Picking a crystal with a given band gap from crystals of space group Cm

Goal: among 14 crystals of space group Cm, find one whose band gap is 3.88 eV, allowing 0.09 eV either way. We run r2SCAN in GPAW for one candidate at a time. Here is the formation energy of each candidate, taken from earlier calculations.

| candidate | formation energy (eV/atom) |
|---|---|
| Zr3Hf3SN6O2 | −2.1468 |
| Al5Ga3As7P | −0.5745 |
| Si4PbC5 | 0.0969 |
| HfSi2SnO8 | −2.6592 |
| Al6AsN5 | −1.1722 |
| Ta3Si4Ge2C5 | 0.1596 |
| GaCuHg2Se3S | −0.4284 |
| KNaAg4S3 | −0.5618 |
| Al5In2As6P | −0.5676 |
| Sc2Al3InCd3O12 | −2.5736 |
| Ga3In2As5 | −0.4176 |
| Si3Ge2C7 | 0.5841 |
| Y3Sc3AlN7 | −1.8654 |
| Ta3Ge3SnC | 0.0462 |

In earlier results for crystals of space group Cm, the crystals with a smaller band gap were mostly the ones with a higher formation energy, so we use the formation energy to guide the search.

1. Our first calculation is for Y3Sc3AlN7. The result is 0.68 eV.
2. The result is below the target, so we move to a lower formation energy and try HfSi2SnO8, at −2.6592 eV/atom. It gives 3.88 eV.

This is close enough to the target of 3.88 eV, so the search ends with this crystal after two runs.